**Finding the share of Ti replaced by Zr that gives TiO (P-62m) the right lattice parameter c**

Calculations with MACE-MPA-0 in MACE are used to track down the share of Ti replaced by Zr at which the lattice parameter c of TiO (P-62m) comes to 3.383 Å, allowing a margin of 0.020 Å. Runs are available at 0, 16.7, 50, 83.3 and 100 % and at no other settings.

The search begins at 83.3 %, where the result is 3.279 Å.

That is too low, but a single run does not reveal which way to go, so a second run follows at 50 %. It gives 3.185 Å.

The last step went the wrong way, so the next run is made on the other side, at 100 %. It gives 3.373 Å.

That falls inside the tolerance, which brings the search to a close.